## A target formation energy among crystals of space group Pmm2

Candidates: 11 crystals of space group Pmm2. Target formation energy: -2.353 eV/atom, within 0.100 eV/atom. Method: SevenNet-0 in SevenNet, one candidate at a time. Each candidate's mean atomic mass is listed below. No calculation is needed for it.

| candidate | mean atomic mass (u) |
|---|---|
| Ba3HfTi2O9 | 55 |
| Zr2GeSnO8 | 42 |
| ZrPbBi2O6 | 81 |
| Zr2HfGeO8 | 47 |
| AlInAsP | 62 |
| GeSn2Pb | 129 |
| ScNbPb2O6 | 65 |
| ZrTi2SnO8 | 36 |
| Co3Ir | 92 |
| RbLiTa2O6 | 55 |
| Fe2Ni2AuPt3 | 126 |

Among crystals of space group Pmm2, a higher mean atomic mass mostly goes with a higher formation energy. Earlier results show this. The choice of candidate follows it.

The opening candidate, GeSn2Pb, yields 0.128 eV/atom. The value lies above the target. A candidate with a lower mean atomic mass is needed. ScNbPb2O6, at 65 u, gives -2.286 eV/atom. This is the crystal that was looked for. The search took two runs.